### The hunt for a set density among crystals of two elements

Among 12 crystals of two elements, the aim is one with a density of 3.61 g/cm³, give or take 0.30 g/cm³. The density is calculated with SCAN+rVV10 in VASP for one candidate after another.

Known values of mean atomic mass for all candidates are collected below.

| candidate | structure | mean atomic mass (u) |
|---|---|---|
| ScN | zinc blende | 29 |
| HfO2 | Pca2_1 | 70 |
| MnAg3 | Cu3Au type | 95 |
| HfS2 | CdI2 type | 81 |
| KC2 | I4/mmm | 21 |
| TiN | zinc blende | 31 |
| Te2C | Cmce | 89 |
| AsS | zinc blende | 53 |
| LiO | P4_2/mmc | 11 |
| GeTe | P3m1 | 100 |
| Sb2Te3 | R-3m | 125 |
| Ti5Ru3 | P4/mmm | 68 |

A useful pattern holds for crystals of two elements in earlier results: a higher mean atomic mass mostly comes with a higher density.

1. The search starts with Ti5Ru3, which gives 7.60 g/cm³.
2. Above the target, then. Next in line is KC2, chosen for its lower mean atomic mass of 21 u, and it gives 1.60 g/cm³.
3. Going by a straight line through the last two results, the target should sit at a mean atomic mass of about 37 u. Next comes TiN (31 u), giving 4.29 g/cm³.
4. By a linear estimate from the last two results, the target lies near a mean atomic mass of 28 u. The closest remaining candidate is ScN, at 29 u, which yields 3.38 g/cm³.

This crystal fits, and the search ends here.